# A screen of crystals that contain magnesium for a chosen minimum direct gap

The task is to find, among 11 crystals that contain magnesium, a crystal with a minimum direct gap of 6.32 eV, within 0.10 eV. Each candidate is calculated in turn with BLYP in SIESTA. We took structures that had already been relaxed with PBEsol. The table below gives the known mean atomic mass of each candidate.

| candidate | structure | mean atomic mass (u) |
|---|---|---|
| MgScGaO4 | R3m | 29.0 |
| MgZnIn4O8 | F-43m | 48.4 |
| MgGeO3 | R-3 | 29.0 |
| MgSc4ZnO8 | F-43m | 28.4 |
| MgSiO3 | R-3 | 20.1 |
| MgPb6Se7 | R-3m | 130.0 |
| MgCdSeS | P3m1 | 61.9 |
| BaMgZrHfO6 | Pmmm | 52.7 |
| Mg2SnO4 | P-3m1 | 33.0 |
| Mg5CdO6 | Cmmm | 27.5 |
| Mg2SiO4 | P-3m1 | 20.1 |

Earlier results give us a hint for crystals that contain magnesium. Those whose mean atomic mass is higher mostly have a minimum direct gap that is smaller, so we pick candidates with that in mind. First up is MgZnIn4O8. Its minimum direct gap is 1.72 eV. Since the result is below the target, we pick a crystal with a lower mean atomic mass, namely MgSiO3 (20.1 u). It gives 6.38 eV. With this result within the tolerance, we have found our crystal after two runs in total.